### Tuning the mean nearest-neighbour distance of Ge2Sn (P3m1) through the biaxial strain in the (0001) plane

For Ge2Sn (P3m1), the goal is a mean nearest-neighbour distance of 2.5692 Å, with a tolerance of 0.0010 Å. The setting to vary is the biaxial strain in the (0001) plane, and each run is a PET-MAD-S 1.6 calculation in UPET 0.3.1. The available runs cover -2.25, -1.5, -0.75 and 0 % and nothing in between.

At 0 %, the first calculation yields 2.5719 Å. The value so far is too high. Since stretching a crystal usually moves its atoms apart, the next setting to try is −1.5 %, which gives 2.5590 Å. The target lies between the results at −1.5 % and 0 %, so the next run goes to −0.75 %, between the two. It gives 2.5654 Å. No setting reaches the target of 2.5692 Å. It lies between the results for the neighbouring settings −0.75 % and 0 %, but neither is within the tolerance. The closer of the two is 0 %, with 2.5719 Å, and a straight line between the two results meets the target at about −0.31 %.

The following table collects each run described so far, from first to last.

| strain (%) | mean nearest-neighbour distance (Å) |
|---|---|
| 0 | 2.5719 |
| −1.5 | 2.5590 |
| −0.75 | 2.5654 |